Which of 12 films with (100) faces has a work function of 4.208 eV, within 0.070 eV? We calculate the work function for one candidate at a time, with PBE in CP2K.

Earlier calculations give the mean nearest-neighbour distance of each candidate. The table lists them.

```
candidate         crystal structure                     film  mean nearest-neighbour distance (Å)
LaNi2As2(100)                P4/nmm                    4.3 Å                               2.4736
GeSn(100)                      Fmmm                   11.0 Å                               2.7632
Nb3W3Se2O10(100)                  –  11 Å, Se at the surface                               2.0630
IrO2(100)                    rutile                   11.4 Å                               1.9671
LaPdRuSn2(100)                I-4m2                    8.9 Å                               2.7018
Pd2Pt3(100)                       –   8 Å, Pd at the surface                               2.7128
Y3CuAu(100)                       –   8 Å, Cu at the surface                               2.8625
AlNiPdBi(100)                Pmn2_1                    4.2 Å                               2.4751
Y3AuPt(100)                       –   8 Å, Pt at the surface                               2.8632
Y3Au2(100)                        –   8 Å, Au at the surface                               2.9424
CoSbS(100)                   Pmn2_1                    9.1 Å                               2.2770
Al4RuOs(100)                   C2/m                    8.4 Å                               2.6040
```

Earlier results give a useful hint, at least for films with (100) faces. The mean nearest-neighbour distances and work functions mostly move in opposite directions. So a candidate with a larger mean nearest-neighbour distance likely has a smaller work function. The first candidate is Y3CuAu(100). Its work function comes out at 3.352 eV. Too low. AlNiPdBi(100) has a smaller mean nearest-neighbour distance, namely 2.4751 Å, so it comes next. It gives 4.196 eV. This is the crystal the search was looking for.